The target is a volume per atom of 24.443 Å³ for Y3Sc3FeSb2 (Amm2), with a tolerance of 0.010 Å³. The setting varied is the strain along [010] under uniaxial stress. Each run uses PET-OMat-S in UPET 0.3.1. Calculations are available only at -1, 0, +1 and +2 %.

The search starts at +2 %. The result is 24.710 Å³. A result that is too high calls for a change of setting. The change is chosen because stretching a crystal usually gives it more volume. 0 % is taken next. It yields 24.538 Å³. By a straight line through the last two results, the target lies at about -1.1 %. Of the available settings, -1 % is nearest. It yields 24.443 Å³. The result matches the target of 24.443 Å³ within the tolerance. No further run is needed.